Which of 10 crystals that contain oxygen had a density of 11.7 g/cm³, within 0.3 g/cm³? To find out, we calculated the density of one candidate at a time, using PBE in VASP 6.6.1.

We already had the mean atomic mass of all candidates, as shown in the table below.

\begin{tabular}{lr}
\hline
candidate & mean atomic mass (u) \\
\hline
Bi2Te2O3 (Cmm2) & 103 \\
MgO (P-1) & 20 \\
Mg2O5 (P-3m1) & 18 \\
BeRe2O3 (P6/mmm) & 72 \\
Bi2Te2O3 (P4/mmm) & 103 \\
BaH4Br2O2 (C2/c) & 37 \\
Ta2Bi2O (P-3m1) & 159 \\
Ti2TeO (P-3m1) & 60 \\
Mg2O5 (P-6m2) & 18 \\
BeCdO2 (P6\_3/mmc) & 38 \\
\hline
\end{tabular}

Among crystals that contain oxygen, a higher mean atomic mass had mostly gone together with a higher density in earlier results. This pattern helped us decide which candidate to try. We began with Bi2Te2O3 (P4/mmm) and obtained a density of 6.0 g/cm³. Too low. We moved to a crystal with a higher mean atomic mass and chose Ta2Bi2O, at 159 u. Its result was 11.8 g/cm³. That was close enough, and we had found the crystal we were after.